Tuning the entropy at 298 K of ScN (rock salt) by share of Sc replaced by In

The study seeks the share of Sc replaced by In at which ScN (rock salt) has an entropy at 298 K of 18 J/(K·mol of atoms), within 1 J/(K·mol of atoms). We run PBEsol in VASP 6.6.1 to find it. Runs are available at 0, 25, 50, 75 and 100 % and at no other setting.

At 100 %, the first calculation yields 24 J/(K·mol of atoms). The opening run at the edge of the range returns a value above the target. That leaves settings on one side only, and 75 % comes next, with a result of 23 J/(K·mol of atoms). Since the last step goes the right way but stops short, we move on to 25 % and get 18 J/(K·mol of atoms). With this the search reaches 18 J/(K·mol of atoms) within the tolerance and stops.